Tuning Ba3SrSi8 (R32) to a set density through the biaxial strain in the (11-20) plane

For Ba3SrSi8 (R32), the biaxial strain in the (11-20) plane is changed until the density comes to 3.95 g/cm³, within 0.01 g/cm³. Method: PET-OMat-S. Program: UPET. Runs are available only at -1.6, -0.8, 0, +0.8 and +1.6 %.

Starting at -0.8 % gives 4.00 g/cm³.

So far the value is too high. The search moves to 0 % because stretching a crystal usually lowers its density. Result: 3.96 g/cm³.

This is within the tolerance. The search ends.